Our question is which of 13 crystals of space group Fm-3m that contain oxygen has a volume per atom equal to 13.8 Å³, within a tolerance of 0.1 Å³. We answer it by calculating one candidate at a time, with MACE-MPA-0 in MACE 0.3.16. Before we begin, we collect the known values of mean atomic mass for all candidates in a table.

\begin{tabular}{lr}
\hline
candidate & mean atomic mass (u) \\
\hline
KLaHf2O6 & 63.1 \\
La2YAlO6 & 49.0 \\
SrCaHf2O6 & 58.1 \\
La2AlRuO6 & 50.2 \\
Ca2AgIO6 & 41.1 \\
Sr2ZrTiO6 & 41.0 \\
Sr2HfPbO6 & 65.7 \\
Ca2CuOsO6 & 43.0 \\
Ba2TaBiO6 & 76.1 \\
Ba2TiTaO6 & 59.9 \\
Ba2TiNbO6 & 51.1 \\
Sr2MgReO6 & 48.2 \\
TiGe2SnO6 & 40.8 \\
\hline
\end{tabular}

Within crystals of space group Fm-3m that contain oxygen, earlier results show that the volume per atom is mostly larger when the mean atomic mass is higher. This observation guides the choice that follows. To begin with, we calculate La2YAlO6 and find a volume per atom of 13.2 Å³. This is too low, so we next choose a crystal with a higher mean atomic mass: Ba2TiNbO6, whose mean atomic mass is 51.1 u. It gives 13.8 Å³. This crystal meets the target within the tolerance, which concludes the search.